# Search over pressure for a target lattice parameter a in Sr2TiRuO6 (P4/mmm)

We looked for the pressure at which Sr2TiRuO6 (P4/mmm) has a lattice parameter a of 3.9061 Å, to within 0.0020 Å, using PET-OMat-S in UPET 0.3.1. Calculations could be set up at 0, 1.5, 3 and 4.5 GPa and at no other settings.

The first run, at 0 GPa, gave 3.9415 Å. Because pressure usually shortens the lattice parameters and the last result was too high, the next setting followed directly: 1.5 GPa. Its run gave 3.9295 Å. Following a straight line through the last two points, the target should be reached near 4.4 GPa. We used 4.5 GPa, the nearest available setting, and obtained 3.9068 Å. The value was within the tolerance, so we stopped after three runs.